### Which biaxial strain in the (11-20) plane gives MoSiGe (P3_212) the wanted strain normal to the plane

This entry tracks a search over biaxial strain in the (11-20) plane for MoSiGe (P3_212). The target is a strain normal to the plane of -0.306 % within 0.070 %, and each run uses PET-MAD-S 1.6 in UPET 0.3.1. Of all possible settings, only -1.5, -0.75, +0.75 and +1.5 % can be used in a run.

At -0.75 %, the first calculation returns 0.372 %. Because a crystal that is stretched in a plane usually gets thinner across it, a value that is too high means stepping toward +0.75 %. Result: -0.331 %. Close enough to -0.306 %. Done after two runs.